Target: an effective electron mass of 0.322 mₑ, within 0.030 mₑ, among 13 crystals that contain lanthanum. Each candidate is calculated in turn with PBE in CP2K. The geometries used here come from an earlier relaxation with r2SCAN.

Earlier calculations give the following values of minimum direct gap for the candidates.

```
candidate,minimum direct gap (eV)
La2YAl3O9 (P-3m1),3.44
LaLuAl2O6 (P-3m1),3.76
La2LuTaO7 (Cmmm),2.97
NaLaZr2O6 (P4/mmm),3.31
NaLaZr2O6 (Imm2),3.78
KLaZr2O6 (P4/mmm),3.22
LaAl2Bi5O12 (Cm),2.71
KLaSn2O6 (P4/mmm),1.81
LaYMgO4 (I4mm),2.86
La2TaAlO7 (Cmmm),0.72
La3LuO6 (Cm),3.95
NaLaHfPbO6 (F-43m),2.64
LaMgScO4 (I4mm),2.89
```

Among crystals that contain lanthanum, a larger minimum direct gap has mostly gone with a larger effective electron mass in earlier results. The choice is guided by this. The first candidate is La2YAl3O9, with an effective electron mass of 0.453 mₑ. To bring the result down, La2LuTaO7 is calculated next, with a smaller minimum direct gap of 2.97 eV. It gives 0.550 mₑ. For La2LuTaO7, the result went the wrong way, contrary to expectation from the minimum direct gap. Other factors evidently play a part. The search is continued. Since the last value exceeds the target, a candidate with a smaller minimum direct gap is chosen. NaLaHfPbO6 (2.64 eV) gives 0.343 mₑ. With this, a crystal matching the target of 0.322 mₑ is identified. The search ends here.